Search for a target transverse speed of sound among crystals of space group P-4m2

Among 11 crystals of space group P-4m2, a crystal with a transverse speed of sound of 4.2 km/s, within 0.1 km/s, is sought. Candidates are calculated one after another with PET-OMAD-S, using UPET.

The following table lists the candidates with their previously known mean atomic mass.

| candidate | mean atomic mass (u) |
|---|---|
| Al2PN | 24.7 |
| Al4AsP3 | 34.5 |
| AlGaBi2 | 128.7 |
| Nb2Fe2SbAs | 82.4 |
| Si7Ge | 33.7 |
| Ga2PN | 46.1 |
| Y3GaN4 | 49.1 |
| Na2LiInP2 | 38.3 |
| B2PN | 16.7 |
| NaLi2AgS2 | 34.8 |
| AlInAs2 | 72.9 |

For crystals of space group P-4m2, the transverse speed of sound is mostly lower where the mean atomic mass is higher, according to earlier results. This relation informs the selection. The first calculation concerns Y3GaN4. Its transverse speed of sound comes out at 2.4 km/s. To bring the result up, a candidate with a lower mean atomic mass is needed. The next calculation is for B2PN, with a mean atomic mass of 16.7 u, and gives 7.7 km/s. From the last two results, a straight line gives a mean atomic mass of about 38.1 u as the estimate for the target. The candidate closest to it among those remaining is Na2LiInP2 (38.3 u), for which the calculation gives 2.8 km/s. Joining the last two results by a straight line places the target near a mean atomic mass of 32.1 u. Among the candidates left, Si7Ge (33.7 u) is the closest, and its calculation yields 4.2 km/s. The result matches the target of 4.2 km/s within the tolerance, so this crystal is the one sought, found after four runs.